I ask which of 9 crystals that contain barium has a maximum zone-centre phonon frequency without LO shift of 559 cm⁻¹, within 30 cm⁻¹, and calculate the maximum zone-centre phonon frequency without LO shift one candidate at a time with SevenNet-l3i5 in SevenNet. From earlier calculations, I have the following values of bulk modulus for the candidates.

```
candidate   structure  bulk modulus (GPa)
BaSr2Hf3O9      P-3m1              161.51
BaCaHf2O6          Pm              143.35
Ba3HfSn2O9     P4/mmm              145.58
Ba2CoNiTe4       P4mm               35.87
BaCd2BiSb        P3m1               28.24
Ba2MnSnO6      P4/mmm              127.94
Ba2ZrTiO6      P4/mmm              155.11
Ba2TiWO6       P4/mmm              155.64
BaTiO3            R3m               94.49
```

Since earlier results for crystals that contain barium mostly pair a higher bulk modulus with a higher maximum zone-centre phonon frequency without LO shift, I use the bulk modulus to pick which candidate to try.

I begin with BaCaHf2O6 and find a maximum zone-centre phonon frequency without LO shift of 785 cm⁻¹. With the result above the target, I move to BaTiO3, whose bulk modulus of 94.49 GPa is lower. The calculation gives 541 cm⁻¹. The value agrees with 559 cm⁻¹ within the tolerance, so this crystal is the answer to the search.